To identify which of 9 crystals of space group Cm has a Debye temperature of 212 K within 20 K, we compute the Debye temperature of individual candidates sequentially with PBEsol in VASP 6.6.1. For each candidate, the volume per atom has been determined in earlier calculations. These values are collected below.

\begin{tabular}{lr}
\hline
candidate & volume per atom (Å³) \\
\hline
Al3InN4 & 11.633 \\
Mg3Zn2CdTe6 & 31.601 \\
CaMg2CdSe4 & 28.645 \\
AlGa2SbP2 & 22.748 \\
GaSb3P4 & 21.206 \\
Mg6BiSb3 & 26.231 \\
Na2CdSnSe3S & 29.183 \\
NbAl2SbO8 & 11.817 \\
Sc5AlN6 & 12.655 \\
\hline
\end{tabular}

For crystals of space group Cm, prior data suggest that the volume per atom and the Debye temperature move in opposite directions: a larger volume per atom mostly coincides with a lower Debye temperature. This relation is used to guide the search.

The initial candidate, Sc5AlN6, returns a Debye temperature of 633 K.

This result is too high, so a crystal with a larger volume per atom is chosen next: CaMg2CdSe4, with a volume per atom of 28.645 Å³. It gives 172 K.

A linear estimate from the two most recent results suggests a volume per atom of approximately 27.258 Å³. The nearest remaining candidate is Mg6BiSb3, with 26.231 Å³, which yields 226 K.

With this result, the desired crystal has been found after three runs in total.